The target is a band gap of 5.78 eV, with a tolerance of 0.20 eV, and the candidates are 9 crystals that contain sodium. Their band gap is calculated one by one with LDA in FLEUR. The crystal structures used here had been relaxed beforehand with PBE.

The known values of the mean atomic mass for the candidates are collected in the following table.

| candidate | structure | mean atomic mass (u) |
|---|---|---|
| Na3CuI4 | R-3m | 80.0 |
| NaHg2 | P6/mmm | 141.4 |
| Na3SeS2 | P4/mmm | 35.3 |
| Na2AgAs | Cmcm | 57.2 |
| NaLi5CdCl8 | Immm | 30.2 |
| NaLiCu2Te2 | P-3m1 | 68.7 |
| Na2AgSb | Cmcm | 68.9 |
| NaPt2 | cubic Laves | 137.7 |
| NaF | rock salt | 21.0 |

The choice was guided by a trend seen in earlier results for crystals that contain sodium, namely that a higher mean atomic mass mostly comes with a smaller band gap.

For Na2AgSb, the first candidate, the band gap is 0.54 eV. The value falls short of the target, and the search therefore moves to a lower mean atomic mass. For NaLi5CdCl8, with a mean atomic mass of 30.2 u, the result is 3.85 eV. Since the result lies below the target, the next candidate should have a lower mean atomic mass. This is NaF, with 21.0 u, and its calculation gives 5.75 eV. This crystal therefore meets the target of 5.78 eV, and no further candidates need to be examined.